The aim is to find the number of layers at which the band gap of MgCl2 (R-3m) reaches 5.371 eV, to within 0.020 eV. The band gap is calculated with LDA in GPAW 26.7.0. Before these calculations, the crystal structures were relaxed with PBE+D3(BJ). Calculations are available only at the following settings: 1, 2, 3 and 4 layers.

The search begins at 2 layers, which gives 5.616 eV.

The value is too high. As a single run gives no direction, a second is made at 3 layers, giving 5.450 eV.

The change was in the right direction but too small. Going on to 4 layers gives 5.366 eV.

As this falls within the tolerance, the search is complete.

The complete record of these runs follows, arranged in the order in which they were performed.

| layers | band gap (eV) |
|---|---|
| 2 | 5.616 |
| 3 | 5.450 |
| 4 | 5.366 |